# Tuning the mean nearest-neighbour distance of AlGa2In2P5 (R3m) by pressure

Which pressure gives AlGa2In2P5 (R3m) a mean nearest-neighbour distance of 2.3928 Å, within 0.0007 Å? Runs with PBE+D3(BJ) in CP2K settle it. Runs are possible only at the following settings: 0, 0.5, 1 and 1.5 GPa.

The first run, at 0 GPa, gives 2.3979 Å. 1 GPa comes next, because pressure usually brings the atoms closer together and the value so far is too high. It gives 2.3879 Å. A linear estimate from the last two runs puts the target near 0.51 GPa. The closest setting, 0.5 GPa, gives 2.3928 Å. The result lies within the tolerance, so no further run is needed.